**How the biaxial strain in the (110) plane can be chosen to give WSi2 (I4/mmm) a required volume per atom**

The task is to find the biaxial strain in the (110) plane at which WSi2 (I4/mmm) has a volume per atom of 13.894 Å³, allowing a deviation of 0.020 Å³. To do so, we perform calculations with rev-vdW-DF2 in CP2K 2026.2. In the present case, a calculation can be run at -0.5, 0, +0.5 and +1 % only.

At 0 %, the calculated value is 13.663 Å³. The current value is too low. From physics we expect the following: stretching a crystal usually gives it more volume. Following this, we continue with +0.5 % and obtain 13.778 Å³. A linear estimate from the last two runs places the target near +1.00 %. The closest setting we can use is +1 %, and there the result is 13.892 Å³. Since this value is close enough to the target of 13.894 Å³, the search is complete. It took three runs.